To determine which of 15 crystals that contain thallium has an elastic constant C13 of 42.68 GPa (tolerance 2.00 GPa), successive PET-OMAD-S calculations were performed in UPET, one candidate at a time.

For reference, the previously calculated formation energy of each candidate is given in the table.

\begin{tabular}{lrr}
\hline
candidate & structure & formation energy (eV/atom) \\
\hline
Cs2GaTlCl6 & P4/mmm & -1.386 \\
Tl2Pt4P3I3 & P3m1 & -0.264 \\
TlCuSe2 & I-42d & -0.205 \\
Cs2ScTlCl6 & P4/mmm & -1.776 \\
TlCN2 & P6\_3/mmc & 0.359 \\
TlCu2Se2 & I4/mmm & -0.236 \\
InTlSeS & P4/mmm & -0.343 \\
LaTlAsCl & R3m & -1.224 \\
HfAlTlBi2 & P-4m2 & 0.145 \\
Ga3InTl2P6 & P-4m2 & -0.130 \\
Sr2InTlCd4 & R-3m & -0.258 \\
Sr2TlCdHg4 & R-3m & -0.430 \\
MgTl2C2 & P-3m1 & 1.260 \\
TlBiS2 & R-3m & -0.436 \\
TlAgSe2 & I-42d & -0.148 \\
\hline
\end{tabular}

Earlier data for crystals that contain thallium suggest that the formation energy and the elastic constant C13 vary together: where the formation energy is higher, the elastic constant C13 is mostly higher as well. The choice of candidates followed this pattern. The first candidate, HfAlTlBi2, gave an elastic constant C13 of 26.11 GPa. The result lies below the target. The next candidate, MgTl2C2, has a higher formation energy (1.260 eV/atom) and gave 44.40 GPa. As the value lies within the tolerance, this is the crystal sought, found after two runs.